## The density of NaLiSn4As4 (P2/m) as a function of biaxial strain in the (001) plane, with a search for a target value

At which biaxial strain in the (001) plane does the density of NaLiSn4As4 (P2/m) reach 5.293 g/cm³, within 0.009 g/cm³? I answer this with r2SCAN calculations in VASP. My calculations cover -1.6, -0.8, 0, +0.8 and +1.6 % and nothing else.

The run at 0 % comes first and gives 5.362 g/cm³.
The value so far is too high. Since stretching a crystal usually lowers its density, I moved to +1.6 %, which gave 5.265 g/cm³.
Drawing a straight line through the last two results, I expect the target at about +1.14 %. At +0.8 %, the nearest setting, I get 5.309 g/cm³.
I could not find a setting within the tolerance. +0.8 % and +1.6 % are adjacent settings whose results bracket 5.293 g/cm³, yet both miss it. +0.8 % comes closest, at 5.309 g/cm³. Interpolating linearly between them puts the target at about +1.09 %.